This section looks for the strain along [001] under uniaxial stress at which Mo2N (I4_1/amd) has a density of 9.75 g/cm³. A deviation of 0.01 g/cm³ is allowed. The calculations use LDA in Quantum ESPRESSO. Runs are possible only at the following settings: -1, 0, +1 and +2 %.

A first run is made at 0 %. It gives 9.85 g/cm³. So far the result is too high. Since stretching a crystal usually lowers its density, the next setting should be +2 %. The run with +2 % gives 9.76 g/cm³. This value is close enough to 9.75 g/cm³. No further runs are needed.